At what share of S replaced by Se does Zn2Cd2HgS5 (Cm) reach a lattice parameter c of 10.038 Å, to within 0.020 Å? I run PBE calculations in VASP to answer that. I can run the calculations at 0, 20, 60, 80 and 100 % and at no other settings.

I start at 100 % and get 10.456 Å.

The first run was made at an extreme of the available settings, and the value obtained was too high. Only the settings on one side therefore remain, and 80 % is taken next. It gives 10.383 Å.

The last step goes the right way but not far enough, so I move on to 20 %. It gives 10.051 Å.

That result is close enough to 10.038 Å, and the search ends after three runs.